# Pressure required for a target density in LuCrO3 (Pnma)

This entry documents a search for the pressure at which LuCrO3 (Pnma) attains a density of 8.98 g/cm³ (tolerance 0.02 g/cm³), using PBEsol in the unnamed plane-wave code. Calculations are available only at the following settings: 0, 3, 6 and 9 GPa.

The first run, at 0 GPa, gives 8.74 g/cm³. As pressure raises the density, and the value obtained so far was too low, the search continued with 3 GPa. The result was 8.86 g/cm³. From the last two points, a linear estimate puts the target at roughly 6.0 GPa. The nearest setting is 6 GPa, where the result is 8.97 g/cm³. The result is close enough to 8.98 g/cm³, so no further runs are needed. The search took three runs.